The task is to find which of 10 crystals of space group P4/mmm has a formation energy of −0.752 eV/atom, to within 0.080 eV/atom. We work through the candidates one by one. The calculations use r2SCAN in VASP 6.6.1. We already have the mean nearest-neighbour distance for each candidate from earlier calculations. Here they are.

```json
[
  {"candidate": "MnFePt6", "mean nearest-neighbour distance (Å)": 2.74},
  {"candidate": "Sr2VInO6", "mean nearest-neighbour distance (Å)": 2.10},
  {"candidate": "Al2CuRh", "mean nearest-neighbour distance (Å)": 2.57},
  {"candidate": "Sr2RuSnO6", "mean nearest-neighbour distance (Å)": 2.16},
  {"candidate": "Ba4CaSn5O15", "mean nearest-neighbour distance (Å)": 2.22},
  {"candidate": "Na4ReSN2", "mean nearest-neighbour distance (Å)": 2.32},
  {"candidate": "CrSO6", "mean nearest-neighbour distance (Å)": 1.66},
  {"candidate": "CdSnTeS", "mean nearest-neighbour distance (Å)": 2.88},
  {"candidate": "TiAl2Ru3", "mean nearest-neighbour distance (Å)": 2.60},
  {"candidate": "Ti3Nb2MoN6", "mean nearest-neighbour distance (Å)": 2.12}
]
```

I used a trend from earlier results for crystals of space group P4/mmm. In these, a larger mean nearest-neighbour distance mostly comes with a higher formation energy. The first candidate is Ba4CaSn5O15. Its formation energy comes out as −2.472 eV/atom. The value is too low, so the next crystal needs a larger mean nearest-neighbour distance. We try CdSnTeS (2.88 Å) and get −0.333 eV/atom. Fitting a straight line to the last two results, we expect the target at a mean nearest-neighbour distance of about 2.75 Å. The best match left is MnFePt6, with 2.74 Å. This gives −0.416 eV/atom. The result is above the target. The next candidate should have a smaller mean nearest-neighbour distance. We choose TiAl2Ru3, at 2.60 Å. It gives −0.796 eV/atom. This is within the tolerance. So this crystal is the one, found after four runs.